Screening cerium-doped crystals to match a target change in volume per atom

In this example we had 12 cerium-doped crystals and wanted to find one with a change in volume per atom of 4.7 %, within 0.3 %. We calculated the change in volume per atom with PET-OMat-S in UPET 0.3.1, one candidate at a time. The following table shows the distance to the site's neighbours for each candidate, taken from earlier calculations.

\begin{tabular}{lrrr}
\hline
candidate & crystal structure & defect & mean distance to neighbours (Å) \\
\hline
La2O3 & P-3m1 & Ce-doped, cell of 30 atoms & 2.47 \\
CaF2 & fluorite & Ce-doped, cell of 24 atoms & 2.47 \\
LaAgO2 & R-3m & Ce-doped, cell of 28 atoms & 2.31 \\
HfN & rock salt & Ce-doped, cell of 32 atoms & 2.38 \\
Al2O3 & R-3c & Ce-doped, cell of 40 atoms & 2.27 \\
Si3N4 & P6\_3/m & Ce-doped, cell of 28 atoms & 2.13 \\
Cs2LiLuCl6 & Fm-3m & Ce-doped, cell of 40 atoms & 2.74 \\
LaAuPb & P6\_3mc & Ce-doped, cell of 24 atoms & 3.53 \\
HfSi5N8 & Pm & Ce-doped, cell of 42 atoms & 2.16 \\
MoN & P6\_3/mmc & Ce-doped, cell of 32 atoms & 2.36 \\
Al3InO6 & R3 & Ce-doped, cell of 40 atoms & 2.25 \\
SiGeSnN4 & P2\_1/m & Ce-doped, cell of 28 atoms & 2.19 \\
\hline
\end{tabular}

We used a trend seen in earlier results for cerium-doped crystals: those with a larger distance to the site's neighbours mostly had a smaller change in volume per atom. This guided which candidate we picked.

Our first calculation was for Ce-doped HfN, which gave 2.2 %. This was too low, so next we chose a crystal with a smaller distance to the site's neighbours: Ce-doped Si3N4, whose distance to the site's neighbours is 2.13 Å. It gave 6.6 %. We drew a straight line through the last two results. It reached the target at a distance to the site's neighbours of about 2.24 Å, so we took Ce-doped Al3InO6, the closest remaining candidate at 2.25 Å. It gave 5.9 %. The result was above the target. We therefore picked Ce-doped MoN, with a larger distance to the site's neighbours of 2.36 Å, and got 2.9 %. The result was below the target. We therefore picked Ce-doped Al2O3, with a smaller distance to the site's neighbours of 2.27 Å, and got 4.9 %. This crystal met the target of 4.7 % within the tolerance, so we stopped.